The volume per atom of ZnAgPt2 (P4/mmm) is to be brought to 15.333 Å³, within 0.020 Å³, by a suitable choice of biaxial strain in the (001) plane. The calculations use MACE-MPA-0 in MACE. Runs are possible at -3, -2, -1 and 0 %, and not at any setting in between.

A first run is made at 0 %. It gives 15.658 Å³. Here the value is too high, and stretching a crystal usually gives it more volume. This points to -2 % as the next setting, which yields 15.440 Å³.

The last two results, joined by a straight line, reach the target at about -3.0 %. A run at -3 %, the nearest setting, gives 15.320 Å³. This meets the target of 15.333 Å³ within the tolerance, and no further runs are needed.